## Share of As replaced by Sb at which AlIn3As4 (P-43m) attains the wanted volume per atom

For AlIn3As4 (P-43m), the share of As replaced by Sb giving a volume per atom of 32.697 Å³ within 0.300 Å³ is located with MACE-MPA-0 calculations in MACE. Calculations can be carried out only at 0, 25, 50, 75 and 100 %.

At 25 %, a value of 29.527 Å³ is obtained. This is too low, and the direction is not yet known, so a second run is made at 0 %. It gives 27.972 Å³.

From a straight line through the last two results, the target is expected at about 76 %. The run at 75 %, the nearest possible, gives 32.759 Å³. This result lies within the tolerance of the target value, so no further runs were made.